The target here is a lattice parameter a of 6.7571 Å for MgCu2 (cubic Laves), accepted within 0.0100 Å. Runs at different values of the pressure are calculated with PBEsol in VASP 6.6.1 until one meets it. Only the settings 0, 5, 10 and 15 GPa can be computed.

The starting point is 0 GPa, and the result there is 6.9416 Å. The next setting follows from the fact that pressure usually shortens the lattice parameters. Since the value so far is too high, the run is made at 10 GPa, and the result is 6.7599 Å. That is close enough to the target of 6.7571 Å, and the search stops after two runs.